The task is to find the thickness of a hydrogen-capped film with (11-20) faces at which Si2GeSn (R3m) has a minimum direct gap of 2.15 eV, to within 0.06 eV. I use HSE06 in the unnamed code for the runs. For the structures, I used the result of a relaxation with r2SCAN done before these runs. Only the following settings can be used for a run: 4.1, 6.2, 8.3 and 10.3 Å.

At 10.3 Å, the first calculation yields 1.64 eV.

Because the first run, at the end of the range, gave a value that was too low, I could only move in one direction. I chose 8.3 Å and obtained 1.81 eV.

Moving the same way again, I run at 4.1 Å, since the last step did not go far enough. The result is 2.74 eV.

I choose 6.2 Å, between 4.1 Å and 8.3 Å, because the target lies between their results. This gives 2.11 eV.

With that, the target is met and no further runs are needed.

I collect all of the runs in the following table, in the order in which they were made.

| thickness (Å) | minimum direct gap (eV) |
|---|---|
| 10.3 | 1.64 |
| 8.3 | 1.81 |
| 4.1 | 2.74 |
| 6.2 | 2.11 |